The task is to find, among 13 hafnium-doped crystals, a crystal whose substitution energy is −0.91 eV, within 0.10 eV. Each candidate is calculated in turn with PBE as implemented in VASP 6.6.1. Earlier calculations provide the distance to the site's neighbours for every candidate. These values are collected below.

| candidate | crystal structure | defect | mean distance to neighbours (Å) |
|---|---|---|---|
| LiTiO2 | I4_1/amd | Hf-doped, cell of 32 atoms | 2.091 |
| Ta5NbC6 | P2/m | Hf-doped, cell of 24 atoms | 2.273 |
| Li | bcc | Hf-doped, cell of 54 atoms | 3.031 |
| Ta2NbSi6 | C222 | Hf-doped, cell of 36 atoms | 2.741 |
| KYC4 | C2/m | Hf-doped, cell of 36 atoms | 2.329 |
| TiZn | CsCl type | Hf-doped, cell of 32 atoms | 2.783 |
| LiBiF6 | R-3 | Hf-doped, cell of 32 atoms | 2.008 |
| Sr2TiTaO6 | P4/mmm | Hf-doped, cell of 40 atoms | 2.060 |
| Ta2NbC2 | R-3m | Hf-doped, cell of 35 atoms | 2.226 |
| V | bcc | Hf-doped, cell of 32 atoms | 2.722 |
| Ta2NbN3 | P-6 | Hf-doped, cell of 36 atoms | 2.212 |
| ZrTiN2 | Amm2 | Hf-doped, cell of 24 atoms | 2.239 |
| Al5CuWMo | P4/mmm | Hf-doped, cell of 32 atoms | 2.855 |

Earlier results for hafnium-doped crystals show a tendency for the substitution energy to be higher when the distance to the site's neighbours is larger. This is used to guide the selection.

Starting with Hf-doped Li, we obtain a substitution energy of 2.08 eV.

This is too high, so a crystal with a smaller distance to the site's neighbours comes next: Hf-doped V, whose distance to the site's neighbours is 2.722 Å. It gives 0.82 eV.

A linear estimate from the last two results places the target near a distance to the site's neighbours of 2.298 Å. The closest remaining candidate is Hf-doped Ta5NbC6 (2.273 Å), which yields −0.91 eV.

The search thus ends with this crystal, which meets the target within the tolerance.